Among 10 crystals that contain phosphorus, we search for one with a band gap of 0.95 eV within 0.06 eV, calculating each candidate separately with PBE+D3(BJ) in SIESTA. Before starting, we collect the mean nearest-neighbour distance of each candidate from earlier calculations in a table.

```
candidate,structure,mean nearest-neighbour distance (Å)
Al8As3P5,Pm,2.387
Al2Ga2As3P,Cm,2.420
Ga4As3P,P-43m,2.425
Al4In3As4P3,R3m,2.487
KPb2PCl2,P-6m2,3.015
SiP2O7,P2_1/c,1.564
Al3BP4,P-43m,2.169
In7SbAs2P4,Cm,2.596
InBAsP,R3m,2.156
K2AuP,Cmcm,2.844
```

Among crystals that contain phosphorus, earlier results show that the band gap is mostly smaller where the mean nearest-neighbour distance is larger. This rule guides the search. A first calculation on Al3BP4 returns 1.08 eV. Too high, then. Next is Al8As3P5, whose mean nearest-neighbour distance of 2.387 Å is larger, and it yields 1.76 eV. Against the rule of thumb, the result for Al8As3P5 moved away from the target, so mean nearest-neighbour distance is not all that counts. The search continues. To bring the value down, In7SbAs2P4 is calculated (mean nearest-neighbour distance 2.596 Å, larger): 0.00 eV. The last two results, joined by a straight line, point to a mean nearest-neighbour distance of about 2.483 Å. Nearest among those left is Al4In3As4P3 (2.487 Å), which yields 0.96 eV. With this crystal the search ends after four runs.